I want the strain along [0001] under uniaxial stress that brings the volume per atom of Hg4Te2SeS (P3m1) to 30.85 Å³, within 0.01 Å³, and I find it through PET-OMAD-S calculations in UPET 0.3.1. The available settings are 0, +0.8, +1.6 and +2.4 %. I cannot run the calculation at any other value.

My first run is at 0 % and gives 30.75 Å³. So far the result has been too low. Stretching a crystal usually gives it more volume, which is why I chose +1.6 % for the next run. The result was 30.93 Å³.

A straight line through the last two runs reaches the target at about +0.89 %. The nearest available setting is +0.8 %, which gives 30.85 Å³. The search is complete after three runs, as the result falls within the tolerance.

The following table gives the complete sequence of runs, in the order I ran them.

| strain (%) | volume per atom (Å³) |
|---|---|
| 0 | 30.75 |
| 1.6 | 30.93 |
| 0.8 | 30.85 |